Which of 8 crystals of space group Pmm2 has a density of 3.43 g/cm³, within 0.10 g/cm³? The density is calculated with PBEsol in the unnamed plane-wave code, one candidate at a time. Each candidate's mean atomic mass is known beforehand and is shown in the following table.

| candidate | mean atomic mass (u) |
|---|---|
| Ba2VAlO6 | 45 |
| Ta2NbSbO10 | 53 |
| TaGaCd2Bi4 | 164 |
| Al2In2SbAsP2 | 68 |
| TaGaCd2P4 | 75 |
| TiAl3 | 32 |
| NbVN2 | 43 |
| AgPtW2 | 168 |

Earlier results for crystals of space group Pmm2 show that those with a higher mean atomic mass mostly have a higher density. This guides the choice of the next candidate.

For the first candidate, Ta2NbSbO10, the calculated density is 7.05 g/cm³. The result is too high. Turning to a lower mean atomic mass, the next candidate is TiAl3 (32 u), which gives 3.37 g/cm³. This matches the target of 3.43 g/cm³, so the search stops with this crystal.